## Finding the strain along [0001] under uniaxial stress that gives Ta3Nb3Ge2 (R32) the wanted volume per atom

We want to know at what strain along [0001] under uniaxial stress the volume per atom of Ta3Nb3Ge2 (R32) comes to 16.75 Å³, give or take 0.01 Å³. To find out, we run PBEsol in GPAW 26.7.0. Calculations are limited to this set: -1.5, -0.75, 0, +0.75 and +1.5 %.

The first run, at 0 %, gives 16.68 Å³. The result so far is too low. Since stretching a crystal usually gives it more volume, the next run uses +1.5 %, which gives 16.75 Å³. That falls within the tolerance, so the search is finished.